# Target Debye temperature among crystals of three elements

Target: a Debye temperature of 502 K within 10 K, among 14 crystals of three elements. Each candidate is calculated in turn with PBE in VASP. The mean nearest-neighbour distance of each candidate is known from earlier calculations:

```
candidate  structure  mean nearest-neighbour distance (Å)
Ga3BiP2        I-4m2                               2.4802
SrGa2P2     P6_3/mmc                               2.5902
Y2InN3         P-3m1                               2.4100
Ti3AuC         Pm-3m                               2.2638
Cs2CdF4       I4/mmm                               2.4791
Zn2In2O5    P6_3/mmc                               2.0433
Zn4CdS5        I-4m2                               2.3826
LiAgCl2       Pmn2_1                               2.4340
Al2InAs3      Cmc2_1                               2.5098
Na3LiBr4       P-43m                               2.6907
ScAl2Ru3       P-3m1                               2.6180
Cd4TeS3        P-43m                               2.6218
GaAlSb2         P3m1                               2.6910
MgZnO2          R-3m                               2.1370
```

Earlier results for crystals of three elements show that a larger mean nearest-neighbour distance mostly goes with a lower Debye temperature. This guides the choice among the candidates.

1. The first candidate is ScAl2Ru3, with a Debye temperature of 434 K.
2. Too low, hence a smaller mean nearest-neighbour distance. Al2InAs3, at 2.5098 Å, gives 315 K.
3. With Al2InAs3, the result moves away from the target despite its mean nearest-neighbour distance. The search proceeds. To bring the value up, Ti3AuC with a smaller mean nearest-neighbour distance (2.2638 Å) is calculated next: 503 K.

The value falls inside the tolerance, so the search stops with this crystal.